The question is which of 11 crystals that contain titanium has an elastic constant C33 of 357.43 GPa, within 20.00 GPa. The elastic constant C33 was calculated for one candidate at a time, with rev-vdW-DF2 in CP2K.

For each candidate, the volume per atom from earlier calculations is as follows.

```
candidate,volume per atom (Å³)
Hf3TiTe8 (R-3m),30.942
Ti2Si (R-3m),17.324
TiB2 (P6/mmm),8.499
Ti2Se3S (P3m1),21.511
ZrTiC2 (P4/mmm),11.709
TiSiC2 (P-6m2),11.498
TiNbN2 (P4/mmm),10.230
TiS2 (CdI2 type),18.820
TiSe2 (CdI2 type),21.758
TiSeS (P-3m1),20.482
TiNbCN (P4/mmm),10.464
```

Earlier results for crystals that contain titanium show that those with a larger volume per atom mostly have a lower elastic constant C33, and this is used to guide the choice of candidates.

The first candidate is Ti2Se3S, with a calculated elastic constant C33 of 38.86 GPa.

That is too low, so the next candidate should have a smaller volume per atom: ZrTiC2, at 11.709 Å³. It gave 498.89 GPa.

A linear estimate from the last two results points to a volume per atom near 14.723 Å³. The closest remaining candidate is Ti2Si, at 17.324 Å³, which gives 158.67 GPa.

After three runs, the search has not found a suitable crystal. The results and the guiding rule place the wanted volume per atom between 11.709 Å³ and 17.324 Å³, yet no candidate left to try lies in that interval. The nearest value came from ZrTiC2, with 498.89 GPa.